Which of 14 crystals of space group I4/mmm that contain fluorine has a density of 12.15 g/cm³, within 0.20 g/cm³? The density is calculated with PBE in the unnamed code, one candidate at a time. Known mean atomic masses of the candidates:

| candidate | mean atomic mass (u) |
|---|---|
| Hf3Si2F | 101.77 |
| HfTa4F | 153.55 |
| As3F | 60.94 |
| Y3Zr2F | 78.03 |
| Zr3F2 | 62.33 |
| Y2HfF | 93.83 |
| Lu2SiF3 | 72.50 |
| LaSc2F | 61.95 |
| WCl4F2 | 51.95 |
| Ni3F | 48.77 |
| Y3F2 | 60.94 |
| YF4 | 32.98 |
| CdF2 | 50.14 |
| CrTlF4 | 55.39 |

The choice is guided by a trend seen in earlier results for crystals of space group I4/mmm that contain fluorine: where the mean atomic mass is higher, the density is mostly higher.

The calculation for Hf3Si2F, the first candidate, gives a density of 8.22 g/cm³. The last value is too low. Choosing a higher mean atomic mass leads to HfTa4F, with a mean atomic mass of 153.55 u, which gives 12.11 g/cm³. This matches the target of 12.15 g/cm³ within the tolerance. The crystal sought has been found.